This search covers 15 crystals that contain titanium. We seek a density of 6.2 g/cm³ within 0.3 g/cm³. Each candidate is calculated in turn with r2SCAN in VASP.

The known mean atomic masses of the candidates are as follows.

```
candidate   structure  mean atomic mass (u)
TiZn2Pt       Heusler                 93.43
Zr3TiN4        I4/mmm                 47.20
ZrTi2N3          C2/c                 38.16
Ti4C3O           R-3m                 30.44
TiWN               Cm                 81.90
Ti2Nb3N5        P-6m2                 44.45
TiRe3Te4S4        R3m                103.76
ZrTiC2           Pmmn                 40.78
SrTiFe2O6      P4/mmm                 34.32
CaZrTiPbO6        I-4                 48.24
LuTiSi2O7        C2/c                 35.55
TiTaCN            R3m                 63.71
TiV2RuO6           R3                 34.68
TiTaW6           Pmmm                166.48
TiV3Rh12        Im-3m                 89.73
```

Earlier results for crystals that contain titanium show that a higher mean atomic mass mostly goes with a higher density. This guides the choice.

For TiRe3Te4S4, the first candidate, the density is 7.7 g/cm³. Too high, so a crystal with a lower mean atomic mass is tried: TiV3Rh12, at 89.73 u, which gives 10.9 g/cm³. TiV3Rh12 breaks the rule of thumb. Its result lies further from the target. Other factors besides mean atomic mass matter. The search continues. Since the value is too high, we try ZrTi2N3. Its mean atomic mass of 38.16 u is lower. The result is 6.1 g/cm³. The result is close enough to 6.2 g/cm³, so this is the crystal looked for.